Locating a required density among crystals that contain selenium

Calculations with AM05 in Quantum ESPRESSO are used to find which of 11 crystals that contain selenium has a density of 7.73 g/cm³ to within 0.10 g/cm³, treating one candidate at a time. The following table lists the candidates with their previously known mean atomic mass.

| candidate | structure | mean atomic mass (u) |
|---|---|---|
| BaSe | rock salt | 108 |
| Zn3HgSeS3 | P3m1 | 71 |
| Zn2TeSe | P-4m2 | 84 |
| HgPbSeS | P4/mmm | 130 |
| Hg2SeS | P-4m2 | 128 |
| BaAg2Se2 | P-3m1 | 102 |
| Zn2Hg2SeS3 | P3m1 | 88 |
| Sc2SeO2 | I4/mmm | 40 |
| SnPbSe2 | R-3m | 121 |
| Be2Hg2SeS3 | P3m1 | 74 |
| SnSe | rock salt | 99 |

Among crystals that contain selenium, earlier results indicate that a higher mean atomic mass mostly goes with a higher density. The search uses this as a guide.

The first crystal taken up is Be2Hg2SeS3, and its density is found to be 6.07 g/cm³. As the value is too low, a candidate with a higher mean atomic mass is selected, namely BaSe, with 108 u. Its result is 5.02 g/cm³. Against the expected tendency, BaSe takes the result further from the target. The mean atomic mass evidently does not determine the outcome alone, and the search goes on. To bring the result up, a candidate with a higher mean atomic mass is needed. The next calculation is for HgPbSeS, with a mean atomic mass of 130 u, and gives 8.80 g/cm³. On a linear estimate from the last two results, the target corresponds to a mean atomic mass of about 124 u. The nearest remaining candidate is SnPbSe2, with 121 u. It gives 7.30 g/cm³. A straight line through the last two results puts the target at a mean atomic mass of about 124 u. Of the remaining candidates, Hg2SeS comes closest (128 u), and it gives 7.74 g/cm³. With this result inside the tolerance, the search identifies this crystal as the one sought.